The question was which biaxial strain in the (001) plane brings the volume per atom of Ba2TiSnO6 (P4/mmm) to 13.600 Å³, give or take 0.040 Å³. I answered it with PET-OMAD-S runs in UPET 0.3.1. Keep in mind that the settings are limited to 0, +1, +2 and +3 %.

At 0 %, the result was 13.311 Å³.

The value is too low. From physics, stretching a crystal usually gives it more volume. So the next run uses +2 %. The result is 13.677 Å³.

The runs at 0 % and +2 % bracket the target. Next was +1 %, in between. That gave 13.492 Å³.

Neither +1 % nor +2 % is within the tolerance, though 13.600 Å³ lies between their results. They are neighbours, so nothing is left to try. The nearer one is +2 %, at 13.677 Å³. A linear estimate gives about +1.6 %.